Using VASP 6.6.1 with PBE+D3(BJ), the formation energy was computed candidate by candidate to find which of 10 crystals that contain boron comes to 0.9313 eV/atom within 0.0600 eV/atom. Earlier calculations provide the mean nearest-neighbour distance of each candidate, as given in the table below.

| candidate | structure | mean nearest-neighbour distance (Å) |
|---|---|---|
| InB7N8 | P-6m2 | 1.5881 |
| AlB5Sb6 | P-6m2 | 2.3027 |
| AlBPN | R3m | 1.7646 |
| AlB5As6 | P-6m2 | 2.0346 |
| AlB7Sb2N6 | Pm | 1.6255 |
| AlB5N6 | P-6m2 | 1.5259 |
| AlB5P6 | P-6m2 | 1.9379 |
| ScB3N4 | P-6m2 | 1.6528 |
| In3B5N8 | Imm2 | 1.6356 |
| LiBSe2 | R3m | 2.0930 |

Earlier results for crystals that contain boron show that those with a larger mean nearest-neighbour distance mostly have a higher formation energy. This trend guided the choice of candidates.

Calculation starts with AlBPN, which gives -0.8155 eV/atom.

Since the value is below the target, the next choice is AlB5Sb6, whose mean nearest-neighbour distance is larger at 2.3027 Å. The result is 0.9703 eV/atom.

Because this result lies within the tolerance, this crystal is the one sought, identified after two runs.